The target is a volume per atom of 24.264 Å³ for TaSnSe4 (P2/m), to within 0.020 Å³. The setting varied is strain along [001] under uniaxial stress, and each run uses LDA in SIESTA 5.4.2. The data cover the settings 0, +1.5, +3 and +4.5 % and no others.

A first calculation at +3 % returns 24.134 Å³.

The value so far is too low. Since stretching a crystal usually gives it more volume, the next setting is +4.5 %, on the side this points to. It gives 24.272 Å³. The search is complete after two runs, since the result lies within the tolerance.